The task is to find which of 8 crystals with the spinel structure has an elastic constant C11 of 405.65 GPa, within 8.00 GPa. The elastic constant C11 is calculated for one candidate at a time, with r2SCAN in VASP.

The following table gives the formation energy of every candidate, as found in earlier calculations.

```
candidate  formation energy (eV/atom)
Hf2SiN4                         -1.51
Mg2SiO4                         -3.08
MgGa2O4                         -2.41
Ge2SiN4                         -0.38
Zr2SiN4                         -1.37
Y2CdSe4                         -1.79
MgAl2O4                         -3.32
SiSn2N4                         -0.17
```

Among crystals with the spinel structure, a higher formation energy has mostly gone together with a higher elastic constant C11 in earlier results. This trend, which we apply only within crystals with the spinel structure, guides our choice. For the first candidate, Y2CdSe4, the calculation gives 75.94 GPa. The result is too low, so we pick SiSn2N4, which has a higher formation energy of -0.17 eV/atom. Its calculation gives 401.46 GPa. We have therefore found the crystal in question and can stop here.